The question is at which strain along [111] under uniaxial stress the minimum direct gap of AlSb (zinc blende) comes to 1.19 eV, within 0.01 eV. It was answered by calculations with optB88-vdW using VASP 6.6.1. Calculations can be performed only at the following settings: 0, +0.75, +1.5 and +2.25 %.

Initially, a value of 1.25 eV was obtained at 0 %.

With the first run placed at the end of the range and its value found to be too high, the settings on one side were excluded. The calculation at +0.75 % followed and gave 1.19 eV. This lies within the tolerance, and the search was ended after two runs.